Finding the biaxial strain in the (11-20) plane that gives MgO (wurtzite) a set strain normal to the plane

The strain normal to the plane of MgO (wurtzite) depends on the biaxial strain in the (11-20) plane. We look for the setting that gives -1.186 %, within 0.300 %. Each run uses MACE-MPA-0 in MACE. Our data set gives results at -3, -1.5, +1.5 and +3 % only.

Run one uses -3 % and yields 3.349 %.

Physics points the way here: a crystal that is stretched in a plane usually gets thinner across it. With the value too high, we pick -1.5 %. The result is 1.526 %.

The linear estimate from the last two runs is about +0.7 %. The nearest setting we can use is +1.5 %. The result is -1.272 %.

The result is within the tolerance, so no further run is needed.